The aim is to find the share of Si replaced by Ge that brings the density of Si5SnN8 (Pm) to 4.7 g/cm³, within 0.1 g/cm³. Each run is a PET-OMAD-S+D3(BJ) calculation in UPET. For reference, the available settings are 0, 40, 60, 80 and 100 %, and no others.

The first run, at 100 %, gives 5.5 g/cm³. A value above the target at the outermost setting leaves settings on one side only. The next, 60 %, yields 4.9 g/cm³. A linear estimate based on the two most recent runs points to about 47 %. Running at the nearest setting, 40 %, gives 4.7 g/cm³. This falls within the tolerance, so the search is complete.